The aim is to find the thickness of a film with (110) faces at which the electron affinity of InAgSe2 (I-42d) reaches 4.48 eV, within 0.03 eV. This is determined from r2SCAN calculations in GPAW 26.7.0. Results can be obtained for 4.3, 6.4, 8.6 and 10.7 Å, and for no setting in between or beyond.

The search begins at 10.7 Å, which gives 4.57 eV. The first run used the setting at one end of the range. Its value was too high. Only settings on one side are left, so 6.4 Å is next. It gives 4.17 eV. The next run is placed at 8.6 Å, between 6.4 Å and 10.7 Å, whose results enclose the target. It gives 4.46 eV. This run is within the tolerance. No further settings are tried.